For BN (zinc blende), an isotopically pure lattice thermal conductivity at 300 K of 1694.9 W/(m K) is targeted, with a tolerance of 30.0 W/(m K). The biaxial strain in the (110) plane is varied, and each setting is calculated with PBEsol in VASP. The calculations are available only at the following settings: 0, +1, +2 and +3 %.

A first calculation is made at 0 %. It yields 1902.7 W/(m K).

The first run was made at an extreme setting. Its result was too high. This left only the settings on one side as candidates. The next choice was +2 %, which gave 1475.9 W/(m K).

A straight line through the last two runs reaches the target at about +1.0 %. The nearest available setting is +1 %, which gives 1676.0 W/(m K).

This result lies within the tolerance, so the search ends here.